At what biaxial strain in its plane does the mean nearest-neighbour distance of ZrAsBr (single layer) come to 2.7262 Å, within 0.0020 Å? This is settled by calculations with PBE in CP2K 2026.2. No settings other than 0, +1, +2 and +4 % were accessible to the calculations.

At +1 %, the first run yields 2.7188 Å.

The result is too low, and because stretching a crystal usually moves its atoms apart, the search moves to +2 %, where the value is 2.7265 Å.

The result meets the target of 2.7262 Å within the tolerance, so the search stops here.

By interpolation between the runs, the setting for exactly 2.7262 Å is about +1.96 %.